At which biaxial strain in the (0001) plane does the in-plane stress of Ge3Sn (P-6m2) reach 1.875 GPa, within 0.300 GPa? Calculations with PBEsol in GPAW 26.7.0 answer this. Runs can only be done at -2, -1, +1 and +2 %. Nothing in between is available.

The search begins at -1 %, with a result of -1.463 GPa.

The value so far is too low. Since more stretching needs more tensile stress, the next run moves to +1 %, which gives 1.258 GPa.

Not far enough yet, so the search moves on to +2 %, which gives 2.520 GPa.

The search ends without a setting inside the tolerance. 1.875 GPa falls between the results for +1 % and +2 %. Closest: +1 %, with 1.258 GPa. Interpolating linearly between the two gives roughly +1.5 %.

The table lists all runs described above, in the order in which they were made.

| strain (%) | in-plane stress (GPa) |
|---|---|
| -1 | -1.463 |
| 1 | 1.258 |
| 2 | 2.520 |